Here the question was which of 12 crystals of space group Cm reaches a band gap of 0.618 eV, to within 0.050 eV. The candidates were done one after another with LDA in GPAW with local orbitals. Before these calculations, the structures were relaxed with PBE, which is a different method from the one used for the values here.

For each candidate, the mean atomic mass is already known, as listed below.

| candidate | mean atomic mass (u) |
|---|---|
| Al5InAs6 | 58.27 |
| MgZnCdO3 | 41.68 |
| Ga2In3BN6 | 48.23 |
| Al5InP6 | 36.30 |
| Sc2In3BN6 | 44.10 |
| Al5InSb6 | 81.69 |
| Mg2ZnCd3O6 | 45.60 |
| Mg2Zn3CdO6 | 37.76 |
| MgCd2O3 | 49.52 |
| MgZn2O3 | 33.84 |
| Y2In3BN6 | 51.43 |
| Y2SiGeO7 | 35.50 |

A helpful pattern from earlier work on crystals of space group Cm is that those with a higher mean atomic mass mostly have a smaller band gap. We can use that to decide which candidate to try.

For the first run I took MgZnCdO3, and the result is 0.851 eV. This is more than the target, which points toward a higher mean atomic mass. Mg2ZnCd3O6, with 45.60 u, gives 0.596 eV. This crystal is the answer, since its result is within the tolerance of the target.